The task is to identify which of 10 films with (100) faces has an electron affinity of 3.597 eV, within 0.200 eV. The electron affinity is calculated for one candidate at a time with LDA in VASP. The geometries were taken from an earlier relaxation with r2SCAN. Values of the band gap from earlier calculations are available for all candidates and are tabulated below.

| candidate | crystal structure | film | band gap (eV) |
|---|---|---|---|
| SiGe3(100) | C2/m | 19.5 Å, H-capped | 0.528 |
| YOF(100) | P4/nmm | 9.5 Å | 3.691 |
| Al2Ga3Sb4As(100) | Imm2 | 8.6 Å | 0.441 |
| Sc2GeTe4(100) | I-4m2 | 8.7 Å | 0.522 |
| Li2CN2(100) | I4/mmm | 7.3 Å | 3.583 |
| TiGeO4(100) | P-42_1m | 4.6 Å | 2.963 |
| MgBi2O6(100) | P4_2/mnm | 7.3 Å | 0.776 |
| Ga2In3As5(100) | Imm2 | 8.4 Å | 0.909 |
| ZnSn2O3(100) | C2/m | 8.9 Å | 1.897 |
| Sn3TeSe2(100) | Immm | 8.7 Å | 0.393 |

The selection relies on a trend seen in earlier results for films with (100) faces: those with a larger band gap mostly have a smaller electron affinity.

For MgBi2O6(100), the first candidate, the calculated electron affinity is 7.328 eV. Since the result exceeds the target, the next candidate should have a larger band gap. This is YOF(100) (3.691 eV), which gives 1.529 eV. Using a linear estimate from the last two results, the target corresponds to a band gap of about 2.651 eV. TiGeO4(100) is closest with 2.963 eV, and its calculation yields 5.479 eV. A linear estimate from the last two results places the target near a band gap of 3.310 eV. The closest remaining candidate is Li2CN2(100), at 3.583 eV. Its result is 1.607 eV. The results to date indicate that the sought crystal would have its band gap in the range 2.963 eV to 3.583 eV. This follows from the rule that directed the search. Of the candidates still untried, none falls within this range. The best result obtained was 5.479 eV, for TiGeO4(100).